Goal: find the strain along [001] under uniaxial stress at which ZnBeS2 (P-4m2) has a minimum direct gap of 3.014 eV, give or take 0.005 eV. Method: PBEsol in Quantum ESPRESSO. Calculations were possible at -3.6, -2.4, -1.2 and 0 %, and at no other settings.

The first calculation, at 0 %, gives 3.051 eV.
The value from the first run is too high, and that run used the end setting of the range. So the only settings worth trying are on the opposite side. With -1.2 % the result is 3.017 eV.
That is within the tolerance, so the search stops here.